A crystal with a target minimum direct gap from a set of crystals of space group P6_3/mmc

One candidate at a time, GLLB-SC calculations in GPAW give the minimum direct gap of 9 crystals of space group P6_3/mmc, until one reaches 1.34 eV within 0.10 eV. Before the calculations, each structure was relaxed with rev-vdW-DF2. Each candidate's mean atomic mass is already available, as listed below.

| candidate | mean atomic mass (u) |
|---|---|
| GeC | 42.3 |
| MoS2 | 53.4 |
| WS2 | 82.7 |
| MoTe2 | 117.0 |
| WSe2 | 113.9 |
| BN | 12.4 |
| AlN | 20.5 |
| MoSe2 | 84.6 |
| WO2 | 71.9 |

The choice is guided by earlier results for crystals of space group P6_3/mmc: where the mean atomic mass is higher, the minimum direct gap is mostly smaller. WSe2 comes first and gives 1.92 eV. This is too high, so a crystal with a higher mean atomic mass is next: MoTe2, at 117.0 u. It gives 1.37 eV. This crystal satisfies the target within tolerance and is the one sought.